# Finding the biaxial strain in the (001) plane that gives Cu2AuSn3 (Cm) the wanted volume per atom

Calculations with the unnamed plane-wave code at the r2SCAN level are employed to determine the biaxial strain in the (001) plane at which the volume per atom of Cu2AuSn3 (Cm) equals 20.12 Å³ within 0.03 Å³. It should be kept in mind that the available settings are limited to -1.5, -0.75, 0, +0.75 and +1.5 %.

A calculation at -1.5 % provides the starting value of 19.82 Å³. The result so far was too low, and since stretching a crystal usually gives it more volume, the next run used -0.75 %, which gave 19.97 Å³. On a linear estimate the target lies at about 0.00 %, and at 0 %, the nearest setting available, one obtains 20.10 Å³. As this result falls within the tolerance around the target of 20.12 Å³, the search stopped at this point.